Matching a required ionisation energy within films with (100) faces that contain arsenic

Which of 9 films with (100) faces that contain arsenic has an ionisation energy of 5.382 eV, within 0.030 eV? Ionisation energy is calculated for one candidate at a time with HSE06 in VASP. Structure relaxation was carried out with PBE prior to the calculations reported here.

Values of the band gap, known from earlier calculations, are:

```
candidate       crystal structure    film  band gap (eV)
In3AsP2(100)                I-4m2   8.5 Å           1.70
AlGaInAs3(100)               Imm2   4.2 Å           2.16
Al2AsP(100)                 P-4m2  13.9 Å           1.62
Ga2InAs3(100)               I-4m2  10.4 Å           1.36
Al5AsP4(100)                  I-4  13.2 Å           1.04
GaAlAs2(100)               Pmn2_1   8.1 Å           2.23
In3SbAsP(100)                Imm2  11.1 Å           1.04
TaAs(100)                  I4_1md   3.5 Å           0.50
Al3SbAs2(100)               I-4m2   6.3 Å           0.54
```

For films with (100) faces that contain arsenic, earlier results indicate that the ionisation energy is mostly higher where the band gap is larger. Candidates are selected accordingly. Candidate 1: Al2AsP(100), result 5.934 eV. Since the value is above the target, TaAs(100) is chosen for its smaller band gap (0.50 eV). Result: 5.142 eV. Since the value is below the target, Al5AsP4(100) is chosen for its larger band gap (1.04 eV). Result: 5.458 eV. Above target. A candidate with a smaller band gap is taken: Al3SbAs2(100), band gap = 0.54 eV, giving 5.397 eV. This crystal is the one that was looked for.